Among 10 aluminium-doped crystals, we seek one with a maximum gap near the Fermi level of 0.962 eV within 0.200 eV. The maximum gap near the Fermi level is calculated for one candidate at a time with r2SCAN in the unnamed plane-wave code.

Earlier calculations provide the distance to the site's neighbours for every candidate, as summarised in the following table.

```
candidate	crystal structure	defect	mean distance to neighbours (Å)
Si3GeO8	P2/m	Al-doped, cell of 48 atoms	1.866
ZnSb2O4	P4_2/mbc	Al-doped, cell of 28 atoms	1.925
GaAgSe2	I-42d	Al-doped, cell of 40 atoms	2.400
InCuTe2	I-42d	Al-doped, cell of 32 atoms	2.668
CO2	P3_121	Al-doped, cell of 54 atoms	1.692
Bi2SeO2	I4/mmm	Al-doped, cell of 25 atoms	1.831
InGaZnO4	R3m	Al-doped, cell of 49 atoms	1.813
GaP	wurtzite	Al-doped, cell of 48 atoms	2.364
MgS	P6_3mc	Al-doped, cell of 48 atoms	2.306
CsCSN	Pnma	Al-doped, cell of 32 atoms	1.791
```

For aluminium-doped crystals, prior data suggest that the distance to the site's neighbours and the maximum gap near the Fermi level move in opposite directions: a larger distance to the site's neighbours mostly coincides with a smaller maximum gap near the Fermi level. This relation is used to guide the search.

1. The first candidate is Al-doped GaP, with a calculated maximum gap near the Fermi level of 1.767 eV.
2. This result is too high, so a crystal with a larger distance to the site's neighbours is chosen next: Al-doped GaAgSe2, with a distance to the site's neighbours of 2.400 Å. It gives 0.925 eV.

Accordingly, this is the crystal in question, and the search ends here.